## Search over the strain along [110] under uniaxial stress for a specified mean nearest-neighbour distance in InP (zinc blende)

This workflow searches for the strain along [110] under uniaxial stress that brings the mean nearest-neighbour distance of InP (zinc blende) to 2.570 Å (tolerance 0.001 Å). Each run is a PET-OMat-S calculation in UPET 0.3.1. The workflow supports runs at the following settings only: -2.25, -1.5, -0.75 and 0 %.

The search begins with a run at 0 %. The result is 2.580 Å. Because stretching a crystal usually moves its atoms apart and the current value is too high, the workflow selects -0.75 % as the next setting. It returns 2.575 Å.

A linear estimate from the last two results puts the target at roughly -1.50 %, so the next run is at -1.5 %. It gives 2.570 Å. This lies within the tolerance, so the search ends.